# A target density and where to find it among crystals of space group P6_3mc

The goal is a density of 6.620 g/cm³, within 0.200 g/cm³, found among 12 crystals of space group P6_3mc. The density of each candidate is calculated in turn with PBEsol in VASP 6.6.1. The mean atomic mass of every candidate is already known and listed below.

| candidate | mean atomic mass (u) |
|---|---|
| Al5PC3 | 22 |
| VAlO4 | 24 |
| Ru7B3 | 74 |
| CuCSN | 30 |
| NaSnSb | 88 |
| Si2PbC3 | 50 |
| LiSnN | 47 |
| NaSnAs | 72 |
| ZnHg3S4 | 99 |
| TaVC2 | 64 |
| HgS | 116 |
| NaSnP | 58 |

In earlier results for crystals of space group P6_3mc, the density was mostly higher where the mean atomic mass was higher. This helps decide which candidate to try.

For VAlO4, the first candidate, the calculation gives 1.862 g/cm³.

That is too low, so next is a crystal with a higher mean atomic mass. This is Ru7B3, at 74 u, and it gives 10.983 g/cm³.

By a linear estimate, the target needs a mean atomic mass of about 50 u. Among the remaining crystals, Si2PbC3 is closest at 50 u. Its result is 6.532 g/cm³.

That fits the target of 6.620 g/cm³. The crystal is found after three runs.